For ZnSiAs2 (I-42d), the lattice parameter a is to be brought to 5.72 Å within 0.02 Å by choosing the share of As replaced by Sb. Runs use r2SCAN in the unnamed plane-wave code. Calculations are limited to 0, 25, 50, 75 and 100 %.

A first run is made at 100 %. It gives 6.06 Å. The first run used the setting at one end of the range, and its value was too high. Only settings on one side remain, so 50 % is next. It gives 5.84 Å. The last two runs, joined by a straight line, point to about 23 %. The run is made at 25 %, the nearest setting, and gives 5.72 Å. This lies close enough to the target of 5.72 Å, and the search stops after three runs.